Finding the biaxial strain in the (110) plane that gives SiGe (zinc blende) a set minimum direct gap

VASP calculations with PBEsol guide the search. The target is a minimum direct gap of 1.38 eV for SiGe (zinc blende), within 0.03 eV. We vary the biaxial strain in the (110) plane. We can run the calculation only at -1, 0, +1 and +2 %.

Run one uses 0 % and yields 1.64 eV.

The value is too high. One run does not show which way to go, so we try +1 %. It gives 1.38 eV. The result is within the tolerance, so no further run is needed.